# Tuning the volume per atom of Zn (hcp) by strain along [0001] under uniaxial stress

For Zn (hcp) I look for the strain along [0001] under uniaxial stress that brings the volume per atom to 14.241 Å³ within 0.020 Å³. The runs are r2SCAN calculations done in the unnamed code. I can only run calculations at the following settings: -2, -1, 0, +1 and +2 %.

The first run, at 0 %, gives 14.354 Å³.

So far the result is too high. It is known that stretching a crystal usually gives it more volume. This points me to -2 %, and that run gives 14.154 Å³.

On a straight line through the last two runs the target lies at about -1.1 %, so I go to -1 %, the nearest setting on offer. It gives 14.243 Å³.

This meets the target of 14.241 Å³ within the tolerance, so no further run is needed.

I list all runs described above in the order in which I made them.

```json
[
  {"strain (%)": 0, "volume per atom (Å³)": 14.354},
  {"strain (%)": -2, "volume per atom (Å³)": 14.154},
  {"strain (%)": -1, "volume per atom (Å³)": 14.243}
]
```